We search 15 crystals of four elements for a Young's modulus of 57.1 GPa, within 7.0 GPa, running MACE-MPA-0 in MACE on a single candidate at each step. For each candidate, earlier calculations supply the volume per atom, shown in the table that follows.

| candidate | volume per atom (Å³) |
|---|---|
| NaCrWS4 (P2/m) | 20.20 |
| Ca2HfGeO6 (Fm-3m) | 12.16 |
| Fe3Ni3AsP2 (Pm) | 11.44 |
| CdHg4TeS4 (R3m) | 28.84 |
| HfWTe2Se2 (P2/m) | 25.91 |
| Al3CoNiPt (C2/m) | 12.84 |
| Al4NiRhMo2 (R-3m) | 13.83 |
| Sc5MnAl2C2 (I4/mmm) | 17.02 |
| Y6ScGaN8 (P2/m) | 13.83 |
| Cs2Pd2PtSe4 (Fmmm) | 30.56 |
| YSc2InN4 (I4/mmm) | 12.71 |
| Cu2ReMoO6 (R-3) | 11.22 |
| Zn3CdSe2S2 (R3m) | 23.43 |
| V3Mn3Ga2N2 (P-4m2) | 11.96 |
| PtIr7SiGe7 (Cm) | 15.84 |

The search draws on earlier results for crystals of four elements, which show that a larger volume per atom mostly comes with a lower Young's modulus. First, we calculate Sc5MnAl2C2 and obtain 177.2 GPa. The result lies above the target. We move to a larger volume per atom and take CdHg4TeS4 (28.84 Å³), which yields 37.2 GPa. The last two results suggest, by a linear estimate, a volume per atom of about 27.16 Å³, so the next candidate is HfWTe2Se2 (25.91 Å³). Its result is 42.1 GPa. To bring the result up toward the target, we choose a smaller volume per atom: Zn3CdSe2S2 with 23.43 Å³, giving 62.2 GPa. This crystal matches the target of 57.1 GPa, so no further candidate is needed.